### Search among crystals of the NiAs type for a crystal with a given c-axis phonon-limited resistivity at 300 K

I want to find, among 9 crystals of the NiAs type, one with a c-axis phonon-limited resistivity at 300 K of 19 μΩ cm, within 1 μΩ cm. I compute the candidates one after another with r2SCAN in the unnamed plane-wave code.

Known values of the Drude plasma energy, from earlier calculations, for each candidate:

| candidate | Drude plasma energy (eV) |
|---|---|
| TaP | 3.533 |
| PtSn | 7.434 |
| NiTe | 5.784 |
| NiSn | 7.139 |
| PdSb | 6.845 |
| VP | 3.112 |
| AlRh | 6.740 |
| PdTe | 5.645 |
| NiSb | 6.417 |

For crystals of the NiAs type, earlier results show the Drude plasma energy and the c-axis phonon-limited resistivity at 300 K mostly moving in opposite directions: a higher Drude plasma energy, a lower c-axis phonon-limited resistivity at 300 K. I choose the candidates with this in mind.

For the first candidate, PdSb, the result is 16 μΩ cm. The last value is too low. I continue with NiTe, whose Drude plasma energy of 5.784 eV is lower, and get 16 μΩ cm. The value is below the target. I move to PdTe, whose Drude plasma energy is lower (5.645 eV), and obtain 21 μΩ cm. After three runs I end the search here. By the results so far and the rule I followed, the Drude plasma energy of the wanted crystal should lie between 5.645 eV and 5.784 eV. None of the remaining candidates has a value in that range. The nearest I came was 21 μΩ cm, for PdTe.